Biaxial strain in the (10-10) plane needed for a target Fermi velocity in TiMoN2 (P-6m2)

Goal: find the biaxial strain in the (10-10) plane at which TiMoN2 (P-6m2) has a Fermi velocity of 2.174 ×10⁵ m/s, within 0.020 ×10⁵ m/s. We use PBEsol calculations in VASP. Values are available at -3, -2, -1 and 0 %. Other settings have no entries.

At 0 %, the first run gives 2.081 ×10⁵ m/s.
The first run used a setting at one end of the range. Its result was too low. Only settings on one side are left. The next run uses -2 % and gives 2.243 ×10⁵ m/s.
Drawing a straight line through the last two results puts the target near -1.1 %. The closest setting we can use is -1 %. The result is 2.129 ×10⁵ m/s.
The search ends without a match. The target, 2.174 ×10⁵ m/s, falls between the results for -2 % and -1 %. These are neighbouring settings, but neither is close enough. -1 % comes closest, at 2.129 ×10⁵ m/s. Linear interpolation puts the target near -1.4 %.

Below is the full list of runs, in the order they were made.

| strain (%) | mean Fermi velocity (×10⁵ m/s) |
|---|---|
| 0 | 2.081 |
| -2 | 2.243 |
| -1 | 2.129 |